## Finding the strain along [001] under uniaxial stress at which YSc4GaN6 (P4mm) reaches a given transverse strain

In this exercise we look for the strain along [001] under uniaxial stress at which YSc4GaN6 (P4mm) has a transverse strain of −0.47 %, within 0.05 %. The calculations are done with PBEsol in VASP. In this exercise the calculations can be carried out only at the settings -2, -1, +1 and +2 %, so the answer must be chosen from among these values.

Starting at −2 %, we find 0.55 %. At this stage the value is too high. It is known that a crystal that is stretched in one direction usually shrinks across it, and so the setting −1 % should bring the value closer to the target. The run gives 0.27 %. If the last two results are joined by a straight line, the target falls at about +1.6 %. We calculate at +2 %, the available setting nearest to it, and get −0.48 %. The result lies within the tolerance, and the search for −0.47 % is complete after three runs.